## Which of the crystals of space group Cm has the wanted formation energy

This part records a search among 11 crystals of space group Cm for a formation energy of −1.882 eV/atom, within 0.100 eV/atom. Each candidate was calculated on its own with PW91 in SIESTA 5.4.2.

Earlier calculations give the volume per atom for all candidates. I list them below.

| candidate | volume per atom (Å³) |
|---|---|
| Rb2K2Se3S3 | 32.11 |
| Zr3Ti3N4 | 13.19 |
| Ga4As3P | 23.30 |
| AlGaO3 | 10.33 |
| ScAl3O6 | 10.55 |
| ScAlIn2O6 | 12.28 |
| Cs2Rb2Se3S3 | 35.65 |
| Al4Ga2As5P | 23.39 |
| Zr4Si5Ge3 | 17.64 |
| Hf2TiVO8 | 13.45 |
| SiGe5Sn6 | 30.22 |

I chose candidates using a trend from earlier results for crystals of space group Cm. Within this group, a larger volume per atom is mostly accompanied by a higher formation energy. I started with Al4Ga2As5P, whose formation energy came out as −0.498 eV/atom. The value lies above the target, so I went on to Zr3Ti3N4, whose volume per atom is smaller (13.19 Å³). It gave −1.550 eV/atom. Since the result was too high, the next candidate needed a smaller volume per atom. I chose ScAl3O6, with 10.55 Å³, and got −3.181 eV/atom. A linear estimate from the last two results points to a volume per atom of about 12.65 Å³. Among those left, ScAlIn2O6 with 12.28 Å³ comes closest, and its result was −2.329 eV/atom. After four runs, I stopped the search without a match. Judging from the results so far and the rule that guided the search, the wanted crystal should have a volume per atom between 12.28 Å³ and 13.19 Å³, but none of the untried candidates lies in that range. The closest result was that of Zr3Ti3N4, at −1.550 eV/atom.